## Candidates among films with (11-20) faces that contain arsenic with a prescribed work function

Sought: a crystal among 9 films with (11-20) faces that contain arsenic whose work function is 4.989 eV, within 0.040 eV. The work function is obtained with LDA in VASP 6.6.1, for one candidate at a time.

Values of the mean nearest-neighbour distance from earlier calculations are given below for all candidates.

| candidate | crystal structure | film | mean nearest-neighbour distance (Å) |
|---|---|---|---|
| SrAgAs(11-20) | P6_3/mmc | 6.7 Å | 2.712 |
| SbAs(11-20) | R3m | 4.0 Å | 2.679 |
| Sn2Sb3As5(11-20) | – | 10 Å, Sn at the surface | 2.725 |
| B3SbAsP(11-20) | P3m1 | 5.1 Å | 1.990 |
| Bi2Sb3As5(11-20) | – | 10 Å, Bi at the surface | 2.676 |
| GaInSbAs(11-20) | R3m | 6.4 Å | 2.549 |
| BeSnAs2(11-20) | R3m | 5.9 Å | 2.318 |
| Al2BiAs(11-20) | R3m | 6.3 Å | 2.513 |
| AlGaSbAs(11-20) | R3m | 6.2 Å | 2.479 |

A trend known from earlier results for films with (11-20) faces that contain arsenic was used: a larger mean nearest-neighbour distance mostly goes with a smaller work function.

The search begins with BeSnAs2(11-20), which gives 5.425 eV.

With the result too high, GaInSbAs(11-20) is taken next, as its mean nearest-neighbour distance of 2.549 Å is larger. It gives 4.981 eV.

The target of 4.989 eV is matched within the tolerance by this crystal, and the search was closed after two runs.